We require the thickness of a film with (100) faces that brings the surface energy of InHO2 (Pmn2_1) to 1.099 J/m² (tolerance 0.002 J/m²). Runs were made with VASP 6.6.1 at the PBE level. Runs are limited to 6.7, 10, 13.3 and 16.7 Å, and no intermediate settings are available.

Starting at 13.3 Å, the value obtained is 1.093 J/m².

This is too low, and a single run does not show which way to go, so a second run was made at 6.7 Å. It gives 1.008 J/m².

The last step went the wrong way, so the next run was at 16.7 Å, on the other side. It gives 1.099 J/m².

That lies within tolerance, and no further runs are needed.